Calculations with PBE in VASP 6.6.1 are used to find out at which strain along [111] under uniaxial stress the electronic permittivity of GaN (zinc blende) equals 6.388, within 0.020. Only the following settings are available for runs: -1.5, 0, +1.5 and +3 %.

Starting at −1.5 %, we find 6.087. An initial calculation at the limit of the range gave a value below the target. Only settings in one direction are therefore left, and +1.5 % follows with 6.255.

If the value changes linearly, the target lies at about +3.9 %. So we take +3 %, the nearest setting, and find 6.391. That is within the tolerance, and the search is complete.